For Ge (P4_32_12), I want the thickness of a hydrogen-capped film with (100) faces that puts the minimum direct gap at 1.173 eV, within 0.020 eV. The runs use rMS-RPBEl in VASP 6.6.1. I used structures that had been relaxed beforehand with r2SCAN. I could only run the calculations at 5.9, 8.9, 11.9 and 14.8 Å.

The first run, at 5.9 Å, gives 1.542 eV. At the extreme setting used first, the computed value is too high. The remaining settings lie on a single side, and 11.9 Å is taken next. It gives 1.159 eV. It meets the target of 1.173 eV within the tolerance, so I made no further runs.